The volume per atom of ZnSiO3 (C2/m) should come to 10.015 Å³, within 0.009 Å³. The strain along [010] under uniaxial stress that achieves this is sought with PBE in VASP 6.6.1. Runs are possible only at 0, +1, +2 and +3 %.

At 0 %, the first result is 9.839 Å³. Because stretching a crystal usually gives it more volume, a value that is too low calls for a move toward +1 %. There the result is 9.898 Å³. The last two results, joined by a straight line, point to about +3.0 %. At +3 %, the closest setting, the value is 10.017 Å³. Here the search ends, since the result is within the tolerance.